# Se2C (rutile): finding the pressure that gives a chosen lattice parameter c

For Se2C (rutile), the lattice parameter c depends on the pressure. Runs with HSE06+D3 in VASP are used to find where it equals 5.859 Å, within 0.040 Å. The available runs are limited to 0, 1, 2, 3 and 4 GPa.

Starting at 0 GPa, we obtain 6.348 Å. The current value is too high. Since pressure usually shortens the lattice parameters, the setting should move accordingly. The next run uses 1 GPa. Its value is 6.050 Å. A linear estimate from the last two runs puts the target near 1.6 GPa. We run at 2 GPa, the closest available setting, and obtain 5.858 Å. This value is close enough to the target of 5.859 Å. No further run is needed.

The following table gathers the runs just described. Their order is the order of execution.

```
pressure (GPa)  c (Å)
0               6.348
1               6.050
2               5.858
```